Which of these 11 crystals that contain silicon reaches a density of 8.0 g/cm³ (within 0.2 g/cm³)? We check one candidate after another with SevenNet-0 calculations in SevenNet. Here are the candidates with their known mean atomic mass:

| candidate | mean atomic mass (u) |
|---|---|
| NbWSi4 (Cmmm) | 65 |
| SiPb (wurtzite) | 118 |
| NiPdSiGe (Pm) | 66 |
| HfSi3O8 (C2/m) | 33 |
| Pd4Si3Ge (R3) | 73 |
| CoNi3Si8 (Pmmm) | 38 |
| CoNi2PdSi2Ge2 (Pm) | 61 |
| HfNiSi2Ge2 (F222) | 73 |
| HfTa5Si3C3 (Cm) | 100 |
| Si7C (I-42m) | 26 |
| MgSiO3 (R-3) | 20 |

To choose among the candidates, we lean on earlier results for crystals that contain silicon. In those, a higher mean atomic mass mostly came with a higher density.

We start with CoNi2PdSi2Ge2, which gives 7.4 g/cm³.

That is too low. The next candidate, NiPdSiGe, has a higher mean atomic mass (66 u) and gives 7.7 g/cm³.

Since that falls short, we go for a higher mean atomic mass. Pd4Si3Ge, with a mean atomic mass of 73 u, gives 8.1 g/cm³.

This crystal meets the target of 8.0 g/cm³ within the tolerance, and the search ends.